Search over share of Zr replaced by Hf for a target mean nearest-neighbour distance in ZrC (rock salt)

We asked at which share of Zr replaced by Hf the mean nearest-neighbour distance of ZrC (rock salt) reaches 2.34 Å, to within 0.01 Å, and answered this with PBEsol calculations in VASP. Only the settings 0, 33.3, 66.7 and 100 % are accessible in these calculations.

The first run, at 100 %, gives 2.30 Å. Because the first run was made at an extreme setting and its value came out too low, the search can move in one direction only. With 33.3 %, the result is 2.32 Å. The last step went in the right direction but not far enough, so the next run goes further, to 0 %. It gives 2.34 Å. That result lies within the tolerance, so the search stops after three runs.